**Dependence of the volume per atom of Al2InN3 (P3m1) on biaxial strain in the (0001) plane**

Calculations with LDA, carried out in CP2K 2026.2, are used to find the biaxial strain in the (0001) plane that brings the volume per atom of Al2InN3 (P3m1) to 11.828 Å³, within 0.040 Å³. The data cover the settings -4.5, -3, -1.5 and 0 % and no others.

At −3 %, the starting point, the result is 11.258 Å³. So far the result is too low, and stretching a crystal usually gives it more volume. The search therefore moves to 0 %, which gives 11.804 Å³. With that, the result lies within the tolerance, and the search stops after two runs.